The biaxial strain in the (110) plane at which SrTiO3 (P4/mbm) attains a density of 5.129 g/cm³, within 0.008 g/cm³, is sought through calculations with rigid-ion Morse in LAMMPS. Values exist only at -1.6, -0.8, 0, +0.8 and +1.6 %, with no intermediate settings.

A first calculation at 0 % yields 5.048 g/cm³. The result is too low, and because stretching a crystal usually lowers its density, the correction points toward -1.6 %. The run there gives 5.128 g/cm³. The target of 5.129 g/cm³ is thus met within the tolerance.